We search 13 crystals that contain germanium for a band gap of 0.766 eV, within 0.070 eV. Candidates are calculated one by one with optB88-vdW in VASP 6.6.1.

The mean atomic mass of every candidate is known in advance. It is listed below.

```
candidate    structure  mean atomic mass (u)
ZnPtGe2          P-3m1                   101
GeC           wurtzite                    42
GeBi3SbS7         P3m1                    87
Pd3PtSi2Ge2         Pm                    89
GeSnO4            Cmmm                    43
Si3Ge              R3m                    39
SiGe2SnO8         Immm                    35
Si2Ge3Sn3         Fmm2                    79
Ge3Sn            P-4m2                    84
TiGe          P6_3/mmc                    60
GeSe2             Ibam                    77
GeSnO4          I4_1md                    43
CoPd2PtGe4          Pm                    95
```

For crystals that contain germanium, earlier results show that a higher mean atomic mass mostly goes with a smaller band gap. This guides the choice.

First comes CoPd2PtGe4, with a result of 0.000 eV. Since the value is too low, the next candidate has a lower mean atomic mass. That is GeSe2, with 77 u. Its result is 0.543 eV. That is too low. So we take a crystal with a lower mean atomic mass: GeSnO4 (Cmmm), at 43 u. It gives 0.729 eV. So GeSnO4 (Cmmm) is the answer, with 0.729 eV. In total, three runs were needed.